Which of 11 crystals of space group P4/nmm reaches a maximum instantaneous d-shell moment of 4.65 μB, within 0.09 μB? To answer this, the maximum instantaneous d-shell moment is computed with PBEsol+DMFT in w2dynamics 1.1.5 on the bands of Quantum ESPRESSO 7.5 for one candidate at a time. A prior relaxation with PBEsol provided the crystal structures on which these calculations are based. The calculations assume a paramagnet at 600 K.

The table below lists the maximum lasting d-shell moment of each candidate, as known from earlier calculations.

| candidate | max. lasting moment of a d shell (μB) |
|---|---|
| KMnSb | 4.7 |
| TiMnCo4Si2 | 3.3 |
| RbMnBi | 3.9 |
| LaMnPO | 1.5 |
| FeCoPtMo | 2.4 |
| CsVSb | 1.3 |
| CoNiPd4 | 1.9 |
| RbMnP | 1.9 |
| MnAlGe | 1.8 |
| CaMnAsF | 4.3 |
| BaMnAsF | 4.5 |

The choice is guided by earlier results for crystals of space group P4/nmm, where the maximum instantaneous d-shell moment is mostly larger when the maximum lasting d-shell moment is larger.

The first calculation, for LaMnPO, yields 2.36 μB.

The result falls short of the target, so the search moves to BaMnAsF, whose maximum lasting d-shell moment of 4.5 μB is larger. It gives 4.59 μB.

The result matches the target of 4.65 μB within the tolerance, so the search stops with this crystal.